Here the question is at what biaxial strain in the (001) plane the volume per atom of Ti2TaMo3 (Cmmm) comes to 15.469 Å³ within 0.030 Å³, and it is answered by PBEsol calculations run in VASP. Runs are restricted to -2, -1, 0, +1 and +2 %.

The search begins at 0 %, where the result is 15.749 Å³. So far the result is too high, and stretching a crystal usually gives it more volume. The search therefore moves to -1 %, where the value is 15.605 Å³. The linear estimate based on the last two runs is about -1.9 %. Running at the nearest available setting, -2 %, yields 15.484 Å³. That is close enough to 15.469 Å³, and the search concludes after three runs.